The biaxial strain in the (0001) plane at which the density of MnCd4S5 (R3m) reaches 4.913 g/cm³, within 0.008 g/cm³, was sought by calculations at the LDA level with Quantum ESPRESSO. The accessible settings are restricted to -3, -2, -1 and 0 %, and no runs are possible at any other value.

The first run, at 0 %, gave 4.766 g/cm³.

So far the result is too low. It is known that stretching a crystal usually lowers its density. Accordingly, −1 % is chosen as the next setting, and 4.814 g/cm³ is obtained.

A linear estimate from the two most recent runs gives about −3.1 %. Since −3 % is the nearest available setting, it was used. The result was 4.918 g/cm³.

The target of 4.913 g/cm³ is thus met within the tolerance, and the search is ended after three runs.